The pressure at which PtRu (WC type) reaches a target mean nearest-neighbour distance

This entry records a search for the pressure that brings the mean nearest-neighbour distance of PtRu (WC type) to 2.700 Å, with a tolerance of 0.001 Å. Each run uses PET-MAD-S 1.6 in UPET. Calculations are available only at 0, 2, 4, 6 and 8 GPa.

At 0 GPa, the first calculation gives 2.716 Å. At this stage the result is too high. It is known that pressure usually brings the atoms closer together, so the search moved to 4 GPa, which gave 2.705 Å. A straight line through the last two runs reaches the target at about 5.8 GPa. The nearest available setting is 6 GPa, which gives 2.700 Å. This lies within the tolerance, so the search ends here.